The task is to pick out, from 16 crystals of space group Fm-3m, one with a Debye temperature of 221 K within 20 K. The candidates are calculated singly with PBE in SIESTA 5.4.2.

For each candidate, the volume per atom is known from calculations done before. The values are:

```
candidate,volume per atom (Å³)
BaCa3,44.6
Cs2InBiBr6,41.3
NaPF6,15.3
BaSrHf2O6,14.6
Rb2MnF6,17.7
Ba2LaNbO6,16.8
NaSbF6,19.2
SrTi2PbO6,12.4
Ba2ScNbO6,14.3
Cs2MoCl6,31.9
NbW3,16.6
NaAsF6,17.2
Na2LiAlF6,11.1
Ba2NbAlO6,13.1
K2LiAlF6,12.6
Li3In,18.5
```

Previous calculations on crystals of space group Fm-3m show a pattern: where the volume per atom is larger, the Debye temperature is mostly lower. This steers our choice. Starting with Ba2ScNbO6, we get a Debye temperature of 536 K. The value is too high, so we went for Cs2MoCl6, which has a larger volume per atom of 31.9 Å³. It gives 131 K. Since we fell short, the next candidate is NaSbF6, whose volume per atom is smaller at 19.2 Å³. It comes out at 218 K. With that, we have found the crystal we wanted, and no further candidates need checking.